### The effective hole mass of crystals of space group Cm that contain selenium: finding a suitable crystal

Our task is to find, among 12 crystals of space group Cm that contain selenium, a crystal whose effective hole mass equals 0.284 mₑ within 0.030 mₑ. Calculations with r2SCAN+D3(BJ) in VASP are carried out for one candidate at a time. For each candidate, the minimum direct gap has already been calculated. The table gives these values.

```
candidate     minimum direct gap (eV)
WMo2Se6                          1.57
In8TeSe6S                        0.82
In4Te2SeS                        0.57
Bi3SbTe3Se3                      0.40
Ga6Te2Se3S                       1.21
W2MoSeS5                         1.63
Mo4SeS7                          1.54
Ga3In3Te2Se4                     0.90
WMoSe3S                          1.48
Bi2Sb4Te8Se                      0.47
ScSb3Te2Se4                      1.00
Ga4TeSeS2                        1.41
```

Earlier results for crystals of space group Cm that contain selenium show that those with a larger minimum direct gap mostly have a larger effective hole mass as well. This guides the choice of the next candidate. For W2MoSeS5, the first candidate, the effective hole mass is found to be 0.702 mₑ. The result exceeds the target. We therefore turn to ScSb3Te2Se4, whose minimum direct gap is smaller at 1.00 eV, and obtain 0.841 mₑ. For ScSb3Te2Se4, the value moved away from the target rather than toward it. The minimum direct gap is therefore not the only factor, and the search goes on. As the result is too high, we proceed to Bi3SbTe3Se3, whose minimum direct gap of 0.40 eV is smaller. The calculation gives 0.138 mₑ. The last two results suggest, on a straight line, a minimum direct gap of about 0.52 eV. We therefore calculate In4Te2SeS, whose minimum direct gap of 0.57 eV is the closest remaining, and obtain 0.207 mₑ. A straight line through the last two results puts the target at a minimum direct gap of about 0.76 eV. Of the remaining candidates, In8TeSe6S comes nearest (0.82 eV), and it gives 0.233 mₑ. As the result is too low, we proceed to Ga3In3Te2Se4, whose minimum direct gap of 0.90 eV is larger. The calculation gives 0.273 mₑ. The result matches the target of 0.284 mₑ within the tolerance, so this is the crystal we were looking for.